## Locating a wanted mean nearest-neighbour distance among crystals that contain hafnium

The aim is to identify, among 14 crystals that contain hafnium, one with a mean nearest-neighbour distance of 2.6788 Å within 0.0300 Å, and to this end the candidates are calculated one at a time with PBEsol in GPAW. Already known for each candidate is the mean atomic mass, which the following table lists.

```
candidate	structure	mean atomic mass (u)
BaHfAl2O6	R32	46.58
HfP2S6	Fdd2	48.09
HfSi3O8	P2/m	32.56
Hf3N4	C2/m	84.50
HfTiO4	Pmn2_1	48.39
HfTa2PbSe8	Cm	114.95
HfCo3	Cu3Au type	88.82
Hf5Si3	P6_3/mcm	122.09
ZrHfCO	P4/mmm	74.43
Hf4Si4Te3S	I4mm	103.43
HfTiPb2S6	Amm2	83.31
CaHfTiPbO6	Pm	56.96
HfVS4	Pc	59.61
HfTiNbN3	I4mm	60.21
```

Earlier results for crystals that contain hafnium show that those with a higher mean atomic mass mostly have a larger mean nearest-neighbour distance, and this trend guides the choice of candidates.

The search opens with BaHfAl2O6, for which the mean nearest-neighbour distance comes to 1.9959 Å.

The result is too low, so a candidate with a higher mean atomic mass is needed, and Hf4Si4Te3S, at 103.43 u, gives 2.6936 Å.

This crystal is therefore the one that was sought, and the search ends here.